The aim is to find the strain along [0001] under uniaxial stress at which the mean nearest-neighbour distance of Ba3AsPO8 (R3m) equals 1.886 Å to within 0.001 Å. Calculations were performed with r2SCAN in VASP 6.6.1. Calculations are available only at 0, +1.5, +3 and +4.5 %.

The search starts at 0 %, with a result of 1.862 Å. The result is too low. The side of the next step is fixed by the fact that stretching a crystal usually moves its atoms apart, and the run at +1.5 % gave 1.870 Å.

The last two results, connected by a straight line, meet the target at about +4.5 %. At +4.5 %, the closest available setting, the result is 1.886 Å. This is within the tolerance, and the search ends after three runs.

The complete set of runs, in the order performed, is given in the following table.

\begin{tabular}{lr}
\hline
strain (\%) & mean nearest-neighbour distance (Å) \\
\hline
0 & 1.862 \\
1.5 & 1.870 \\
4.5 & 1.886 \\
\hline
\end{tabular}